Which of 10 crystals of space group P4/mmm has a density of 9.269 g/cm³, within 0.300 g/cm³? We calculate the density for one candidate at a time, with EAM in LAMMPS 22 Jul 2025.

We already know the mean atomic mass for each candidate:

```
candidate   mean atomic mass (u)
WMo2                       125.2
TaW2Mo                     161.1
CoAg                        83.4
Fe3Pd2Pt                    95.9
CoCu2Ag                     73.5
Ta3WMo2                    153.1
Fe4CoNi2Pt                  74.3
CoCu                        61.2
Fe4Co5Ni                    57.7
CoAu                       128.0
```

We draw on earlier results for crystals of space group P4/mmm. In these, a higher mean atomic mass mostly means a higher density. That steers the choice. CoAg goes first. It gives 9.688 g/cm³. Above the target. Next comes Fe4CoNi2Pt, with a lower mean atomic mass of 74.3 u. It gives 10.723 g/cm³. Here the guide does not hold. Fe4CoNi2Pt moves away from the target, so the mean atomic mass is not the whole story. We go on. We need a lower value, so we move to a lower mean atomic mass. Fe4Co5Ni has 57.7 u and gives 8.460 g/cm³. The last two results give a linear estimate: a mean atomic mass of about 63.6 u. We take CoCu, at 61.2 u, as the nearest remaining candidate. It gives 8.899 g/cm³. This is too low. So we pick a crystal with a higher mean atomic mass: CoCu2Ag, with 73.5 u. It gives 9.112 g/cm³. This is within the tolerance of the target, and the search stops after five runs.